Calculations with PET-OMat-S in UPET are made, one candidate after another, to find which of 12 crystals of two elements reaches a Debye temperature of 420.36 K within 20.00 K. Previous calculations have established the volume per atom of all candidates. The values are collected in the table that follows.

```
candidate,structure,volume per atom (Å³)
Ag2Cl,CdI2 type,20.0
Ta3Fe,Fm-3m,16.2
ScCu,CsCl type,17.2
Pd3Sn,Cu3Au type,16.5
RuP2,Pnnm,14.7
Ni3Ge,Cu3Au type,11.4
W6Mo,Fmmm,16.1
LaAg,CsCl type,28.2
SiC,P-6m2,11.1
InNi3,Pmmm,13.1
Mo3Si,Pm-3n,14.7
FePb2,rutile,24.3
```

Within crystals of two elements, earlier calculations show that a lower Debye temperature mostly accompanies a larger volume per atom. Candidates are chosen with this in mind.

For Ta3Fe, the first candidate, the calculation yields 265.80 K. Since the value is too low, InNi3 is calculated next, its volume per atom (13.1 Å³) being smaller. The result is 314.13 K. As the result falls short of the target, the next candidate should have a smaller volume per atom. SiC, with 11.1 Å³, gives 1157.50 K. Drawing a straight line through the last two points, one expects the target at a volume per atom of roughly 12.8 Å³. Ni3Ge, with 11.4 Å³, lies nearest to this and yields 459.46 K. The search is concluded with a negative result. According to the results so far and the rule applied, the volume per atom of the sought crystal ought to lie in the interval from 11.4 Å³ to 13.1 Å³. Every untried candidate lies outside it. The closest value recorded is 459.46 K, for Ni3Ge.